This page records a search among 12 crystals that contain aluminium for an effective electron mass of 0.159 mₑ (tolerance 0.020 mₑ). Each candidate was calculated individually with PBE as implemented in FLEUR. The geometries were taken from an earlier relaxation performed with LDA.

The band gap of each candidate is known from earlier calculations and is listed in the table below.

```
candidate   structure  band gap (eV)
ScAlGaInO6         R3            3.4
InAlSb2         P-4m2            0.7
AlInCu2O4        C2/m            1.0
AlInO3            R32            2.8
Sc2AlInN4        P2/m            1.4
YAlO3            P3m1            3.2
AlGa2InO6          R3            3.0
ScAl2InN4        Pmmm            2.0
ScAlO3            R32            4.5
Sc2AlInN4        Pmmm            0.8
Al2AsP            R3m            1.3
La2AlGaO6      P4/mmm            3.5
```

Within crystals that contain aluminium, the band gap and the effective electron mass have mostly risen together in earlier results, those with a larger band gap having a larger effective electron mass. The next candidate is chosen accordingly.

The value obtained for ScAlO3, the starting candidate, is 1.850 mₑ.

The value lies above the target. InAlSb2, whose band gap is smaller at 0.7 eV, is therefore calculated next and gives 0.051 mₑ.

The next candidate is AlInCu2O4, selected for its larger band gap of 1.0 eV, since the previous value was too low. Its result is 0.541 mₑ.

The last two results define a straight line. It reaches the target at a band gap of about 0.8 eV. Among those left, Sc2AlInN4 (Pmmm) is closest, at 0.8 eV, and gives 0.278 mₑ.

With four runs completed, the search is closed without a result. The wanted crystal is expected to have a band gap somewhere between 0.7 eV and 0.8 eV, according to the results and the rule followed throughout, and no untried candidate meets this condition. The closest value was 0.051 mₑ, found for InAlSb2.